Among 10 crystals of space group I-4m2, the search looks for one whose maximum atomic spin moment comes to 3.968 μB, give or take 0.100 μB, calculating candidates one by one with PBE in GPAW 26.7.0. Previous calculations supply the starting point here, namely the mean nearest-neighbour distance of each candidate:

```
candidate  mean nearest-neighbour distance (Å)
MnTe                                     2.708
LaFePtSn2                                2.813
MnAuSb                                   2.789
CoO                                      1.949
FeCoPd2                                  2.676
FeCoNi2                                  2.497
FeCoPt2                                  2.688
HfVCoSi2                                 2.452
MnFePt2                                  2.674
Hf2TiNbO8                                2.155
```

Among crystals of space group I-4m2, the mean nearest-neighbour distance and the maximum atomic spin moment tend to rise together in earlier results, so a larger mean nearest-neighbour distance points to a larger maximum atomic spin moment. This helps decide where to look. First in line is FeCoNi2, with a calculated maximum atomic spin moment of 2.680 μB. The result falls short, which calls for a crystal with a larger mean nearest-neighbour distance. The choice falls on MnAuSb, at 2.789 Å, and the calculation gives 4.013 μB. The result sits close enough to the target to settle the matter, and the search ends with this crystal after two runs.